Our goal here is a volume per atom of 19.336 Å³ for Al3In2P4N (Cm), within 0.050 Å³. We vary the biaxial strain in the (010) plane and calculate each setting with PBEsol in VASP. The runs are limited to -2, -1, 0, +1 and +2 %, and nothing in between.

Our first try is at 0 %, and it comes out at 19.833 Å³.

Right now we are too high. Here the physics helps: stretching a crystal usually gives it more volume. That points us to -1 %, which gives 19.575 Å³.

We take a linear estimate through the last two runs: about -1.9 %. The nearest available setting, -2 %, gives 19.326 Å³.

Close enough: the result sits within the tolerance, so the search ends here.